# Finding the biaxial strain in the (0001) plane at which Fe4Si3Ge (R3) reaches a target strain normal to the plane

We want the biaxial strain in the (0001) plane at which Fe4Si3Ge (R3) has a strain normal to the plane of 1.32 %. A tolerance of 0.10 % is allowed. The runs use PBEsol in GPAW. The available settings are -2, -1, +1 and +2 %. No other values can be run.

First run: +1 %. Result: −0.61 %. We try −2 % next, because the value is too low and a crystal that is stretched in a plane usually gets thinner across it. The run gives 1.34 %. This meets the target of 1.32 %. The search took two runs.